Which of 9 crystals that contain zinc has a shear modulus of 18.06 GPa, within 2.00 GPa? The shear modulus is calculated with MACE-MPA-0+D3(BJ) in MACE 0.3.16, one candidate at a time.

The table below lists the formation energy of each candidate from earlier calculations.

| candidate | formation energy (eV/atom) |
|---|---|
| ZnCdHg2Te4 (Pmm2) | -0.2254 |
| Mg4Zn3O7 (R-3m) | -2.3321 |
| Na4TiZn2SnSe6S2 (Cm) | -0.9008 |
| MgZnSn2O6 (R3) | -2.0526 |
| Zn2Ga3InO8 (Cm) | -1.8708 |
| Na2ZnPbO4 (C222_1) | -1.4500 |
| MgZnCdS3 (P3m1) | -0.9960 |
| ScZnGaO4 (Imma) | -2.5228 |
| ZnSnTe2 (R3m) | -0.2144 |

For crystals that contain zinc, earlier results indicate that the shear modulus is mostly lower where the formation energy is higher. The choice of candidates follows this.

The search begins with ScZnGaO4. Its shear modulus is 70.67 GPa. This is too high, so a crystal with a higher formation energy is next: MgZnCdS3, with a formation energy of -0.9960 eV/atom. It gives 18.76 GPa. This crystal satisfies the tolerance and is the one looked for, and the search concludes after two runs.